### Pressure needed for a chosen maximum atomic spin moment in La3Mn3Al2C2 (P-4m2)

This search finds the pressure for which the maximum atomic spin moment of La3Mn3Al2C2 (P-4m2) equals 2.62 μB within 0.03 μB. Calculations: LDA, VASP. Geometries were taken from an earlier relaxation with PBEsol. We can only run the calculations at 0, 4, 8 and 12 GPa.

The first run, at 0 GPa, gives 3.02 μB. After a first run at the end of the range that came out too high, only one direction is left. 4 GPa gives 2.87 μB. From the last two runs, a straight line hits the target at roughly 10.7 GPa. At 12 GPa, the closest setting, the result is 2.55 μB. The target lies between the results at 4 GPa and 12 GPa. So we try 8 GPa, between them. It gives 2.71 μB. The search ends without a match. The target of 2.62 μB falls between the results for 8 GPa and 12 GPa, but both miss the tolerance. 12 GPa comes closest, at 2.55 μB. Linear interpolation gives about 10.2 GPa for the target.